## Searching crystals that contain nitrogen for a chosen minimum direct gap

The task is to find, among 15 crystals that contain nitrogen, one with a minimum direct gap of 3.99 eV, give or take 0.20 eV. Each candidate is calculated in turn with HSEsol in VASP 6.6.1. A separate method, PBE, was used to relax the structures first. The following table lists the known mean atomic mass of each candidate:

| candidate | mean atomic mass (u) |
|---|---|
| V3In3N8 (P-6) | 44 |
| ZrSiN2O (Cc) | 33 |
| Sc3InN4 (C2/m) | 38 |
| AlIn3N4 (P3m1) | 53 |
| YSc2InN4 (I-4m2) | 44 |
| ScAlN2 (R-3m) | 25 |
| ScAlGaN3 (P3m1) | 31 |
| Sc2AlN3 (I4/mmm) | 26 |
| AlIn5N6 (R3) | 57 |
| ZnGeN2 (P2_1/c) | 42 |
| SiGeN2O (Cc) | 29 |
| ZnGeN2 (R3m) | 42 |
| Sc2InN3 (Immm) | 41 |
| Si3N4 (P31c) | 20 |
| LaCuNCl (R3m) | 63 |

Among crystals that contain nitrogen, a higher mean atomic mass usually goes with a smaller minimum direct gap. The search uses this as a guide.

The first calculation is for Sc3InN4. It yields 2.39 eV.

The result is too low. The next pick is ScAlN2, with a lower mean atomic mass of 25 u. It returns 3.88 eV.

That result is close enough to the target of 3.99 eV. The search ends with this crystal.